Using PBE+D3(BJ) in VASP 6.6.1, we search for the strain along [0001] under uniaxial stress at which the transverse strain of ZrMoS4 (P-6m2) equals −0.055 % to within 0.007 %. We should keep in mind that runs are possible only at -1.6, -0.8, +0.8 and +1.6 %.

At −1.6 %, the first calculation gives a value of 0.079 %. We know that a crystal that is stretched in one direction usually shrinks across it. With the current value too high, this points us toward −0.8 %, and the run there gives 0.037 %. The straight line through the two most recent runs crosses the target at about +0.95 %. Taking the closest available setting, +0.8 %, we find −0.030 %. Fitting a straight line to the last two points, we expect the target at about +1.40 %, so the next run is at +1.6 %, the nearest available setting. It yields −0.054 %. The result therefore lies close enough to the target of −0.055 %, and we stop after four runs.